Here the search runs over 11 crystals of space group Imm2: the aim is a band gap of 1.052 eV, within 0.040 eV, and each candidate is calculated on its own with PBEsol in SIESTA. The structures used here come from an earlier relaxation with r2SCAN, a different method from the one used for the values.

Each candidate comes with a known mean atomic mass, listed here:

| candidate | mean atomic mass (u) |
|---|---|
| HfTiS2 | 72.6 |
| YScBN3 | 31.1 |
| YScGaN3 | 40.9 |
| Zn2CdHg2Te5 | 128.2 |
| Cu2SnTe3 | 104.8 |
| NaLaHf2O6 | 61.5 |
| B5As2P3 | 29.7 |
| YScAlN3 | 33.8 |
| Al3AsPN | 33.5 |
| Cu2GeSe3 | 72.8 |
| YScInN3 | 48.5 |

The choice is guided by what earlier results show for crystals of space group Imm2: those with a higher mean atomic mass mostly have a smaller band gap.

We start with YScGaN3, which gives 0.806 eV. Too low, so we turn to a lower mean atomic mass, choosing Al3AsPN (33.5 u), which gives 0.400 eV. Here the rule of thumb fails: the value for Al3AsPN moves away from the target, so the mean atomic mass cannot be all that matters. The search carries on. To bring the value up, the next choice has a lower mean atomic mass: B5As2P3, at 29.7 u, giving 1.067 eV. This crystal is the one the search set out to find.